Finding the biaxial strain in the (0001) plane that gives Cd2TeSe (R3m) a chosen density

The task is to find the biaxial strain in the (0001) plane at which Cd2TeSe (R3m) has a density of 5.614 g/cm³, within 0.010 g/cm³, using PBEsol in VASP. The choice is limited to -2, -1, 0, +1 and +2 %, since runs are possible only there.

Starting at 0 %, the value is 5.748 g/cm³. +2 % comes next and gives 5.620 g/cm³. It was chosen because the value so far is too high and stretching a crystal usually lowers its density. That lies close enough to the target of 5.614 g/cm³, and the search stops here.